One candidate at a time, r2SCAN0 calculations in the unnamed code give the band gap of 9 crystals of three elements until one reaches 2.246 eV, within 0.200 eV. Before these calculations, all structures had been relaxed with PBEsol.

Already at hand is the mean atomic mass of every candidate:

\begin{tabular}{lr}
\hline
candidate & mean atomic mass (u) \\
\hline
HfTiO4 (Pmc2\_1) & 48 \\
ScPO4 (I-4) & 23 \\
Hf3SnO8 (P-4m2) & 65 \\
HfSiO4 (Cmc2\_1) & 45 \\
ZrTiO4 (Pmc2\_1) & 34 \\
In5As4P (I-4) & 90 \\
GaCuSe2 (I-42d) & 73 \\
Ga3In2P5 (R3m) & 59 \\
ZrTiO4 (Pmma) & 34 \\
\hline
\end{tabular}

Among crystals of three elements, those with a higher mean atomic mass mostly have a smaller band gap, according to earlier results. The choice follows that.

1. Starting with HfTiO4 gives 5.457 eV.
2. The last result is above the target, so the search moves to a higher mean atomic mass. GaCuSe2, with 73 u, gives 2.271 eV.

That matches 2.246 eV within the tolerance, so this is the crystal.